**A step-by-step screen of crystals that contain platinum for a wanted transverse speed of sound**

Here we search among 13 crystals that contain platinum for a crystal with a transverse speed of sound of 1.88 km/s, give or take 0.02 km/s. Each candidate is calculated separately with EAM in LAMMPS. For each candidate the mean atomic mass is known in advance, as the following table shows.

```json
[
  {"candidate": "Fe2Ni2AuPt3", "structure": "Pmm2", "mean atomic mass (u)": 126.4},
  {"candidate": "Co3Cu3Pt2", "structure": "P4mm", "mean atomic mass (u)": 94.7},
  {"candidate": "Fe3CoNi5Pt3", "structure": "Pmmm", "mean atomic mass (u)": 92.1},
  {"candidate": "TiCoPtMo", "structure": "F-43m", "mean atomic mass (u)": 99.5},
  {"candidate": "TiAu4Pt4", "structure": "Cm", "mean atomic mass (u)": 179.6},
  {"candidate": "FeNi2Pt", "structure": "Pmma", "mean atomic mass (u)": 92.1},
  {"candidate": "Pd3Pt", "structure": "Cu3Au type", "mean atomic mass (u)": 128.6},
  {"candidate": "CoPt", "structure": "R-3m", "mean atomic mass (u)": 127.0},
  {"candidate": "Fe9NiPdPt", "structure": "Amm2", "mean atomic mass (u)": 71.9},
  {"candidate": "AgPt3", "structure": "Cu3Au type", "mean atomic mass (u)": 173.3},
  {"candidate": "Co7Pd6Pt", "structure": "P4/mmm", "mean atomic mass (u)": 89.0},
  {"candidate": "Pd3Pt5", "structure": "I4/mmm", "mean atomic mass (u)": 161.8},
  {"candidate": "Fe2Pd9Pt", "structure": "P4/mmm", "mean atomic mass (u)": 105.4}
]
```

For crystals that contain platinum, earlier results suggest that a higher mean atomic mass usually goes together with a lower transverse speed of sound. This gives us a useful hint about which candidate to try next. For Fe2Pd9Pt, the first candidate, the result is 2.20 km/s. This is too high, so we next try a crystal with a higher mean atomic mass: Pd3Pt, whose mean atomic mass is 128.6 u. It gives 2.03 km/s. From a linear estimate based on the last two results, the target lies at a mean atomic mass of about 149.1 u. Among those left, Pd3Pt5 is nearest (161.8 u) and gives 1.89 km/s. So this is the crystal we were looking for, with a result close enough to 1.88 km/s. The search took three runs.